**On the pressure required for a given lattice parameter c in Ta3Nb5N8 (Pm)**

The question addressed here is what pressure gives Ta3Nb5N8 (Pm) a lattice parameter c of 5.8800 Å, allowing a deviation of 0.0050 Å. It is answered by calculations with PET-OMAD-S in UPET. Only the following settings can be computed: 0, 4, 8 and 16 GPa.

A first calculation at 0 GPa gives a value of 5.9080 Å. The result up to this point is too high. Given that pressure usually shortens the lattice parameters, the setting 4 GPa is taken next, and it gives 5.8828 Å. As this lies within the tolerance around the target value, 5.8800 Å, the search stops here after two runs.